The question is which of 10 crystals that contain zirconium has a Young's modulus of 301.42 GPa, within 7.00 GPa. The Young's modulus is calculated with PET-MAD-S 1.6 in UPET 0.3.1, one candidate after the other.

Below is the volume per atom for each candidate. These values come from earlier calculations.

| candidate | structure | volume per atom (Å³) |
|---|---|---|
| Zr2TiNbN4 | C2/m | 11.1 |
| ZrNb2CN2 | I4/mmm | 11.5 |
| ZrHf2Ti2N5 | I4/mmm | 11.0 |
| ZrAlN2 | R-3m | 10.3 |
| Zr4HfNbN6 | Cm | 11.9 |
| ZrHf3SiCN2 | P1 | 14.1 |
| ZrHfMo2N4 | P-6m2 | 11.0 |
| Zr2SnN4 | Imma | 13.4 |
| Zr3Nb3Ga2 | Pmm2 | 19.0 |
| Zr3Mo3Bi2 | R32 | 19.6 |

For crystals that contain zirconium, earlier results link the two properties. Those with a larger volume per atom mostly have a lower Young's modulus. The next candidate is chosen on this basis. The search begins with ZrAlN2, which gives 364.40 GPa. The result is above the target. Next is Zr2SnN4, whose volume per atom is larger, at 13.4 Å³. It gives 233.25 GPa. A linear estimate from the last two results gives a volume per atom of about 11.8 Å³. The closest remaining candidate is Zr4HfNbN6, at 11.9 Å³. The result is 302.60 GPa. The search is complete. This is the crystal it was looking for.